Among 10 films with (0001) faces, one with a work function of 7.3 eV to within 0.1 eV is sought. Each candidate in turn is calculated with PBE in Quantum ESPRESSO.

From earlier calculations, the mean nearest-neighbour distances of the candidates are as follows.

| candidate | crystal structure | film | mean nearest-neighbour distance (Å) |
|---|---|---|---|
| GeSnF(0001) | – | 7 Å, H-capped, F at the surface | 2.1269 |
| LiAg2(0001) | P-3m1 | 6.9 Å | 2.7317 |
| Tl(0001) | hcp | 8.3 Å | 3.4814 |
| In(0001) | P6_3/mmc | 13.8 Å | 3.3627 |
| Hf(0001) | hcp | 17.7 Å | 3.0543 |
| GaBP2(0001) | – | 13 Å, B at the surface | 2.2625 |
| ZnPd3(0001) | P6_3/mmc | 9.0 Å | 2.7201 |
| ScHf3(0001) | P6_3/mmc | 10.1 Å | 2.9943 |
| WPb2(0001) | P6_222 | 12.7 Å | 2.9085 |
| Cd2Pb3(0001) | – | 15 Å, Cd at the surface | 3.4559 |

For films with (0001) faces, previous results indicate that the work function is mostly smaller where the mean nearest-neighbour distance is larger. The search uses this to select candidates. For Hf(0001), the first candidate, the calculated work function is 4.4 eV. Since the value is too low, GeSnF(0001) is chosen next for its smaller mean nearest-neighbour distance of 2.1269 Å. It yields 7.3 eV. It is thus the crystal that was looked for.